The question is which share of Ni replaced by Ru gives NiSi2 (fluorite) a density of 5.421 g/cm³, to within 0.050 g/cm³. I answered it with PBEsol calculations in VASP 6.6.1. Runs are only available at 0, 50, 75 and 100 %.

The first run, at 75 %, gives 5.658 g/cm³. Too high, but one run can't show which way to move. A second run at 100 %: 5.853 g/cm³. Drawing a straight line through the last two results gives about 45 %. At 50 %, the closest setting, the result is 5.430 g/cm³. This is within the tolerance, and the search is done.